**Finding the share of P replaced by N that gives BP (zinc blende) the wanted mean nearest-neighbour distance**

We're searching for the share of P replaced by N that gives BP (zinc blende) a mean nearest-neighbour distance of 1.98 Å, plus or minus 0.02 Å, by running PBE in VASP at several settings. The set of possible runs is limited to 0, 25, 50, 75 and 100 %.

So first we try 75 %. That gives 1.67 Å. That's under the target, and a single run doesn't show the direction. So we try 100 %, and that gives 1.57 Å. Wrong direction. So we switch to the other side and try 50 %, which gives 1.74 Å. That went the right way without reaching the target. Going further, to 25 %, gives 1.80 Å. That step went the right way, but not far enough, so we go further, to 0 %. It gives 1.97 Å. That is within the tolerance, so the search ends here, after five runs.